### Longitudinal speed of sound of crystals of space group P3m1: screening for a target value

Task: among 13 crystals of space group P3m1, find one with a longitudinal speed of sound of 6.243 km/s ± 0.100 km/s. Candidates are calculated one by one with MACE-MPA-0 in MACE. The table below lists the volume per atom for each candidate, as obtained in earlier calculations.

| candidate | volume per atom (Å³) |
|---|---|
| EuAl2GaAs | 22.87 |
| Ge2SnTeSe2 | 26.89 |
| Si7SnC8 | 11.24 |
| HfNbCN | 11.58 |
| HgSiSbN | 21.92 |
| MgZn2CdTe4 | 32.76 |
| Zn2Cd4Se5S | 27.33 |
| LuInO3 | 12.78 |
| InBAsN | 15.60 |
| TaSiN2 | 11.21 |
| HfW5CN5 | 10.40 |
| Al3CoAg | 15.48 |
| Co3Ni2Pd | 11.82 |

The selection was guided by earlier results for crystals of space group P3m1, according to which those with a larger volume per atom mostly have a lower longitudinal speed of sound.

Starting with InBAsN, a longitudinal speed of sound of 4.354 km/s is obtained.

To raise the value, HfW5CN5 is calculated (volume per atom 10.40 Å³, smaller): 6.347 km/s.

A straight line through the last two results puts the target at a volume per atom of about 10.67 Å³. Of those left, TaSiN2 comes nearest (11.21 Å³) and gives 6.198 km/s.

Result accepted: TaSiN2, with 6.198 km/s against a target of 6.243 km/s, after three runs in all.